Finding the strain along [010] under uniaxial stress at which Ge6TeSe5 (C2/m) reaches a target volume per atom

We wanted to find the strain along [010] under uniaxial stress at which the volume per atom of Ge6TeSe5 (C2/m) came to 23.597 Å³, within 0.005 Å³, and answered this with r2SCAN calculations in VASP 6.6.1. Only -1, -0.5, 0, +0.5 and +1 % were open to calculation, so the answer had to be chosen from among these values.

The search started with a run at 0 %, which gave 23.659 Å³. The result so far was too high. Since stretching a crystal usually gives it more volume, the next run used -0.5 %, which gave 23.609 Å³.

The direction was right, though the step was too small. A run at -1 %, further along, gave 23.584 Å³. Between -1 % and -0.5 % there were no further settings to try. The target, 23.597 Å³, lay between their results, and both missed it by more than the tolerance. The closest result was 23.609 Å³, from -0.5 %. A linear interpolation reached the target at about -0.74 %.